Which of 10 crystals of three elements has an effective electron mass of 0.335 mₑ, within 0.008 mₑ? The effective electron mass is calculated with revPBE+D3(BJ) in CP2K 2026.2, one candidate at a time. Previous calculations provide the minimum direct gap of each candidate. They are listed in the table below.

```
candidate,minimum direct gap (eV)
Ge2N2O (Cmc2_1),3.0
Zn3N2O8 (P2_1/c),3.3
Si2PbN4 (Cc),1.2
Al2AsP (P3m1),2.1
TlAsI4 (Cmmm),0.6
Si2SnO6 (C2),3.6
ZnSiN2 (P3m1),0.9
LiGaS2 (R3m),0.9
Bi2Te2S (R3m),0.5
AlInS3 (Cm),1.8
```

Earlier data on crystals of three elements show a tendency that helps here. Those with a larger minimum direct gap mostly also have a larger effective electron mass, and the next candidate is chosen accordingly. The search starts with LiGaS2, which gives 0.210 mₑ. That is too low, so the next candidate has a larger minimum direct gap: Al2AsP, with 2.1 eV. It gives 0.322 mₑ. Because this is too low, we try Ge2N2O, which has a larger minimum direct gap (3.0 eV), and obtain 0.338 mₑ. This crystal meets the target of 0.335 mₑ, and the search stops after three runs.